We want to find the share of Ta replaced by Nb at which TaS2 (single layer) attains a lattice parameter a of 3.356 Å, to within 0.001 Å. This is done with a series of calculations using SevenNet-l3i5 in SevenNet. The calculations, however, can only be carried out at 0, 25, 50, 75 and 100 %, and at no other settings.

The first run, at 25 %, gives 3.352 Å. The value so far lies below the target. Since one run cannot show the direction to go, we try 75 % next and obtain 3.359 Å.

From the last two points, a straight line hits the target at about 54 %. Running at 50 %, as close as the settings allow, yields 3.356 Å. That is within the tolerance around the target of 3.356 Å, which brings the search to an end.